We search 12 crystals that contain barium for a maximum zone-centre phonon frequency without LO shift of 274 cm⁻¹ within 20 cm⁻¹, running PBEsol in the unnamed plane-wave code for one candidate after another.

For each candidate, the mean nearest-neighbour distance is already known from previous calculations:

```json
[
  {"candidate": "Ba2Nb2O7", "structure": "C2/m", "mean nearest-neighbour distance (Å)": 1.986},
  {"candidate": "Ba2TiRuO6", "structure": "P4/mmm", "mean nearest-neighbour distance (Å)": 2.137},
  {"candidate": "Ba2CuO2F", "structure": "R-3m", "mean nearest-neighbour distance (Å)": 2.220},
  {"candidate": "BaMn2Al2", "structure": "I4/mmm", "mean nearest-neighbour distance (Å)": 2.741},
  {"candidate": "Ba3SeS2", "structure": "P-3m1", "mean nearest-neighbour distance (Å)": 3.189},
  {"candidate": "BaAs", "structure": "P-6m2", "mean nearest-neighbour distance (Å)": 2.965},
  {"candidate": "Ba2AlRuO6", "structure": "Fm-3m", "mean nearest-neighbour distance (Å)": 2.118},
  {"candidate": "Ba2VMnO6", "structure": "P4/mmm", "mean nearest-neighbour distance (Å)": 2.087},
  {"candidate": "Ba3Zr2PbO9", "structure": "P-3m1", "mean nearest-neighbour distance (Å)": 2.261},
  {"candidate": "BaHgS2", "structure": "R-3m", "mean nearest-neighbour distance (Å)": 2.505},
  {"candidate": "BaSrTi2O6", "structure": "Amm2", "mean nearest-neighbour distance (Å)": 2.062},
  {"candidate": "Ba3Tl2O6", "structure": "I4/mmm", "mean nearest-neighbour distance (Å)": 2.286}
]
```

Among crystals that contain barium, a larger mean nearest-neighbour distance has mostly gone with a lower maximum zone-centre phonon frequency without LO shift in earlier results. The search uses this to pick candidates. The search begins with Ba2TiRuO6, whose maximum zone-centre phonon frequency without LO shift is 659 cm⁻¹. That is too high, so a crystal with a larger mean nearest-neighbour distance comes next: BaMn2Al2, with a mean nearest-neighbour distance of 2.741 Å. It gives 275 cm⁻¹. With this result, the sought crystal is found and the search is complete.